SrTiO3 (cubic perovskite): finding the pressure that gives the wanted minimum optical phonon frequency

At what pressure does the minimum optical phonon frequency of SrTiO3 (cubic perovskite) reach 202.18 cm⁻¹, within 2.00 cm⁻¹? We answer this with rigid-ion Morse calculations in LAMMPS. The calculations can be done at 0, 4, 8, 12 and 16 GPa. No other settings are available.

Our first setting is 0 GPa. It gives 169.30 cm⁻¹. The first run sat at one end of the settings, and the value was too low. There is nowhere to go but the other way. So the next run uses 8 GPa, which gives 186.45 cm⁻¹. From the last two runs, a linear estimate puts the target at about 15.3 GPa. We take 16 GPa, the closest available. It gives 200.88 cm⁻¹. The search ends here, after three runs, since this result meets the target within the tolerance.